Strain along [111] under uniaxial stress required for a specified Fermi velocity in Ni2CuSn (Heusler)

The task is to determine the strain along [111] under uniaxial stress that brings the Fermi velocity of Ni2CuSn (Heusler) to 6.00 ×10⁵ m/s within 0.01 ×10⁵ m/s. All runs use PBE in GPAW. The set of permitted settings is -2.4, -1.2, 0, +1.2 and +2.4 %. Runs outside this set are not possible.

The search starts at -2.4 %, which gives 6.08 ×10⁵ m/s. The first run used an end setting of the range and the result was too high. Only settings on one side remain. The next run uses -1.2 %, which gives 6.06 ×10⁵ m/s. The last two runs, joined by a straight line, give an estimate of about +2.4 %. The next run is at +2.4 %, the nearest setting available, and gives 5.94 ×10⁵ m/s. Between -1.2 % and +2.4 % the result crosses the target. The run at +1.2 % gives 6.00 ×10⁵ m/s. This satisfies the tolerance, so no further runs are needed. Total: four runs.